Let's find, for AlCo (CsCl type), the strain along [001] under uniaxial stress at which the basal-plane product of resistivity and mean free path is 16.0 ×10⁻¹⁶ Ω m², allowing 0.2 ×10⁻¹⁶ Ω m² either way. The calculations are done with PBEsol in the unnamed code. The runs available to us cover -2, -1, +1 and +2 %, and nothing in between.

First we try +2 %, which gives 19.0 ×10⁻¹⁶ Ω m². Look at where we started: an end of the range, and the value was already too high. Only one direction is left, so we go to -1 %, which gives 16.1 ×10⁻¹⁶ Ω m². That is within the tolerance, so we stop.